The question here is which of 10 films with (010) faces has a surface energy of 0.38 J/m², within 0.04 J/m². The surface energy is calculated with HSE06 in the unnamed code, one candidate at a time. For reference, these are the mean nearest-neighbour distances of the candidates, known from earlier calculations:

| candidate | crystal structure | film | mean nearest-neighbour distance (Å) |
|---|---|---|---|
| MgHgS2(010) | Cm | 8.2 Å | 2.4212 |
| CuGe2As3(010) | Cc | 17.8 Å | 2.3715 |
| Ag2GeTeS2(010) | Imm2 | 17.8 Å | 2.3773 |
| CuWO4(010) | P2/c | 5.5 Å | 1.8524 |
| MgVO3(010) | Cmcm | 15.2 Å | 1.8107 |
| TaGaO4(010) | P2/c | 11.2 Å | 1.8934 |
| Pb7Se2S5(010) | C2/m | 8.5 Å | 2.7416 |
| InCdAgSe3(010) | Cm | 10.7 Å | 2.5804 |
| Li2O(010) | Pnma | 4.6 Å | 1.8095 |
| CaO2(010) | C2/c | 7.1 Å | 1.7326 |

Among films with (010) faces, a larger mean nearest-neighbour distance has mostly gone with a lower surface energy in earlier results. That helped decide which candidate to try.

I started with MgVO3(010), which gave 0.81 J/m².

Since the result is above the target, I moved to a larger mean nearest-neighbour distance and took CuGe2As3(010) (2.3715 Å), which gave 0.68 J/m².

That is too high, so the next candidate has a larger mean nearest-neighbour distance: InCdAgSe3(010), with 2.5804 Å. It gave 0.29 J/m².

A linear estimate from the last two results points to a mean nearest-neighbour distance of about 2.5322 Å. I took MgHgS2(010), the nearest of those left with 2.4212 Å, and got 0.39 J/m².

That matches the target of 0.38 J/m² within the tolerance, so this is the crystal I was looking for. It took four runs to find it.